Finding the thickness of a film with (110) faces that gives AlRh (CsCl type) a set surface energy

Find, with PET-OMAD-S in UPET, the thickness of a film with (110) faces that gives AlRh (CsCl type) a surface energy of 1.899 J/m² within 0.002 J/m². Only the settings 4.2, 8.5, 12.7 and 17 Å are available for runs.

First, at 4.2 Å, the result is 2.025 J/m². Since the first run, at an end setting, already gave a value that is too high, only one side is left. Next: 12.7 Å, giving 1.899 J/m². The target of 1.899 J/m² is met within the tolerance, and the search stops here.